# Screening crystals of space group Imm2 that contain antimony for a given mean nearest-neighbour distance

Using r2SCAN in VASP 6.6.1, we calculate the mean nearest-neighbour distance of 11 crystals of space group Imm2 that contain antimony one by one until a value of 2.477 Å, within 0.020 Å, is found.

The candidates and their known mean atomic mass are as follows.

| candidate | mean atomic mass (u) |
|---|---|
| Al3Sb2As4P | 65.5 |
| In2BSb3 | 101.0 |
| GaIn2SbN2 | 74.9 |
| B3SbAsP | 43.3 |
| Al3SbN2 | 38.5 |
| Al3SbAs2 | 58.8 |
| In3SbAsP | 95.4 |
| Al3SbP2 | 44.1 |
| Al3Sb2As | 66.6 |
| Ga2InSb3 | 103.3 |
| Al2InSb2As | 81.2 |

Earlier results for crystals of space group Imm2 that contain antimony link a higher mean atomic mass to a larger mean nearest-neighbour distance in most cases, and the candidates are chosen accordingly.

The first candidate is Ga2InSb3, with a calculated mean nearest-neighbour distance of 2.682 Å. Being above the target, the result calls for a lower mean atomic mass. The next candidate, Al2InSb2As at 81.2 u, gives 2.564 Å. Drawing a straight line through the last two points gives a mean atomic mass of about 64.9 u for the target. Al3Sb2As4P, with 65.5 u, is the nearest of those left and gives 2.507 Å. Linear estimation from the last two results points to a mean atomic mass of about 57.2 u. We take Al3SbAs2, whose mean atomic mass of 58.8 u is the closest available, and obtain 2.492 Å. With a result matching 2.477 Å, this crystal is the one sought, identified after four runs.